# Finding the biaxial strain in the (100) plane that gives TaNbO4 (P2_1/c) a chosen mean nearest-neighbour distance

For TaNbO4 (P2_1/c) I look for the biaxial strain in the (100) plane at which the mean nearest-neighbour distance comes to 2.0476 Å, within 0.0010 Å, using SevenNet-l3i5 calculations in SevenNet. The runs I have available cover 0, +1.2, +2.4 and +3.6 % and nothing in between.

At 0 % I obtain 2.0322 Å.

Since the value is too low and stretching a crystal usually moves its atoms apart, I shift to +2.4 %. The result there is 2.0475 Å.

This is close enough to the target of 2.0476 Å, and the search ends after two runs.